Among 10 crystals of three elements, one with a maximum zone-centre phonon frequency without LO shift of 651.4 cm⁻¹ is sought. The tolerance is 20.0 cm⁻¹. Calculations use r2SCAN in VASP 6.6.1 and cover one candidate per run.

Earlier calculations give the volume per atom for every candidate. The table lists them.

```
candidate     structure  volume per atom (Å³)
SiSn2Pb           P-4m2                  32.4
CdPbSe2          P4/mmm                  26.3
HfTa3C4           Pm-3m                  11.4
Li2BrCl          P4/mmm                  18.7
BaMgGe     half-Heusler                  33.1
Sr2NCl             R-3m                  23.1
HfPdSi     half-Heusler                  18.3
ScBO3              R-3c                  10.1
V2CN             P4/mmm                   8.8
Al4As3P              Cm                  22.2
```

Among crystals of three elements, a larger volume per atom mostly goes with a lower maximum zone-centre phonon frequency without LO shift. Earlier results show this. The search uses it as a guide.

The search starts with BaMgGe. The calculated maximum zone-centre phonon frequency without LO shift is 167.2 cm⁻¹. Too low. The next pick is Li2BrCl, whose volume per atom is smaller, at 18.7 Å³. It gives 272.6 cm⁻¹. Since the value is too low, ScBO3 follows. Its volume per atom of 10.1 Å³ is smaller. The calculation gives 1221.3 cm⁻¹. The value lies above the target. So the next candidate should have a larger volume per atom. HfPdSi is chosen, at 18.3 Å³. Its result is 268.7 cm⁻¹. The value lies below the target. So the next candidate should have a smaller volume per atom. HfTa3C4 is chosen, at 11.4 Å³. Its result is 656.3 cm⁻¹. This crystal is the one sought. The search ends after five runs.